Goal: find among 9 crystals that contain gallium one with a minimum direct gap of 0.391 eV within 0.030 eV. Candidates are calculated one after another using PBEsol in GPAW. Candidates and their known mean atomic mass:

| candidate | mean atomic mass (u) |
|---|---|
| LiGaTeS (R3m) | 59.08 |
| AlGaSbP (R3m) | 62.36 |
| Al2GaInSb4 (Pmm2) | 90.69 |
| Ga5BP6 (P3m1) | 45.44 |
| GaAuS3 (Cc) | 72.57 |
| Ti2GaCuO6 (R3) | 32.50 |
| Sr2CaGa3Si3H3 (R3) | 42.65 |
| GaAgTeSe (Cc) | 96.04 |
| Al3Ga2SbAs4 (R3m) | 64.18 |

The search relies on earlier results for crystals that contain gallium. In these, the minimum direct gap is mostly smaller where the mean atomic mass is higher.

Candidate 1 is Ga5BP6. The calculated minimum direct gap is 0.730 eV. Too high. So the next pick has a higher mean atomic mass. Al3Ga2SbAs4, with 64.18 u, gives 0.216 eV. Drawing a straight line through the last two results gives a mean atomic mass of about 57.80 u. LiGaTeS, at 59.08 u, is the nearest candidate left. Its result is 1.432 eV. By a straight line through the last two points, the target lies at a mean atomic mass of about 63.45 u. The next pick is AlGaSbP (62.36 u), which gives 0.400 eV. The target was 0.391 eV. This crystal meets it. No further candidates are needed.